Calculations in VASP 6.6.1 with PBE are used here. They should find the biaxial strain in the (10-10) plane at which MgMn5Se3S3 (P3m1) reaches an in-plane stress of -0.854 GPa, within 0.200 GPa. We may pick from -3, -1.5, +1.5 and +3 %. No other setting can be run.

We start at +1.5 %. The result is 1.033 GPa.
Our value is too high. Because more stretching needs more tensile stress, the search moves toward -1.5 %. That run gives -0.969 GPa.
The result matches -0.854 GPa within the tolerance. We stop here.
An interpolation between runs suggests exactly -0.854 GPa at roughly -1.33 %.